For AlB2SbP2 (P3m1), the task is to tune the share of P replaced by As until the lattice parameter c is 9.13 Å to within 0.01 Å. The calculations were done with PBEsol in VASP 6.6.1. For reference, the setup only allows runs at 0, 25, 50, 75 and 100 %.

First run: 100 %, giving 9.23 Å.

Since the first run used an extreme setting and its value was too high, the search can only move one way from there. The next run, with 75 %, gave 9.15 Å.

Still not there, though the change went the right way. The next run, at 25 %, gives 9.02 Å.

The target lies between the results at 25 % and 75 %, so the next run is at 50 %, in between. It gives 9.09 Å.

So the search ends without a match. The results for 50 % and 75 % bracket 9.13 Å, but both are outside the tolerance. The nearest is 75 % at 9.15 Å, and a linear interpolation suggests the target would be reached at about 67 %.